### Adjustment of biaxial strain in the (0001) plane to set the band gap of Sn2SeS3 (P3m1)

The biaxial strain in the (0001) plane is sought at which Sn2SeS3 (P3m1) has a band gap of 0.45 eV, with a tolerance of 0.01 eV. Calculations with PBE+D3(BJ) in GPAW decide the question. The set of permitted settings is restricted to -1, 0, +1 and +2 %.

A first calculation at 0 % returns 0.29 eV. The value falls short of the target, and the direction of the dependence is not yet known. A second run at -1 % gives 0.20 eV. From the last two runs a linear estimate gives about +1.8 %, so the next run is at +2 %, the nearest setting to it. It returns 0.44 eV. The tolerance is met, and no further runs are needed. The search took three runs.